## Finding the biaxial strain in the (11-20) plane at which MgZnCdO3 (P3m1) reaches a wanted volume per atom

We look for the biaxial strain in the (11-20) plane at which MgZnCdO3 (P3m1) has a volume per atom of 10.73 Å³ (to within 0.02 Å³), using PBEsol in ABINIT. Runs can be performed at -2, -1, 0, +1 and +2 %, but not at any intermediate setting.

At 0 %, the first result is 10.62 Å³. The value we have is too low, and stretching a crystal usually gives it more volume. This places the next run at +1 %, which returns 10.74 Å³. That result meets the target of 10.73 Å³ within the tolerance, and we stop after two runs.